# Search for the number of layers at which MoS2 (P6_3/mmc) reaches a target electron affinity

The electron affinity of MoS2 (P6_3/mmc) is to reach 3.84 eV, within 0.02 eV, by choice of the number of layers. Runs use HSE06@PBE in GPAW. Structures were relaxed beforehand with PBE+D3(BJ). The settings open to calculation are 1, 2, 3 and 5 layers, and no others.

At 5 layers the result is 4.02 eV. The result of the first run, made at an end of the range, is too high. Only settings on one side are left, and 2 layers comes next, giving 3.85 eV. That is close enough to the target, so the search stops here.